## Screening crystals of space group P4mm for a target formation energy

Here the question is which of 11 crystals of space group P4mm reaches a formation energy of -1.504 eV/atom, give or take 0.080 eV/atom. The formation energy is computed for one candidate at a time, with rev-vdW-DF2 in VASP. The following table lists the candidates together with their known mean atomic mass.

| candidate | mean atomic mass (u) |
|---|---|
| Mn2SeS | 55.23 |
| CoIrBi2O6 | 76.51 |
| AlInPI | 74.92 |
| TiSbO3 | 43.52 |
| Fe2SeI2O | 76.74 |
| Ta4PI | 146.95 |
| CaZnSn2O4 | 50.86 |
| Cd7SnSe6S2 | 90.22 |
| Cu2AsCl | 59.37 |
| AlSbO3 | 39.35 |
| Mn2GePbO6 | 48.57 |

Earlier results for crystals of space group P4mm show that those with a higher mean atomic mass mostly have a higher formation energy, and we use this to guide the choice.

We start with TiSbO3, which gives -2.167 eV/atom.

The value is too low. AlInPI, whose mean atomic mass is higher at 74.92 u, comes next and gives -0.125 eV/atom.

From a straight line through the two most recent results, the target corresponds to a mean atomic mass of about 53.72 u. The closest remaining crystal is Mn2SeS (55.23 u), with a result of -0.467 eV/atom.

Since the result is above the target, the next candidate should have a lower mean atomic mass. We choose Mn2GePbO6 (48.57 u), which gives -1.517 eV/atom.

This matches the target of -1.504 eV/atom within the tolerance, so this crystal is the one we were looking for, found after four runs.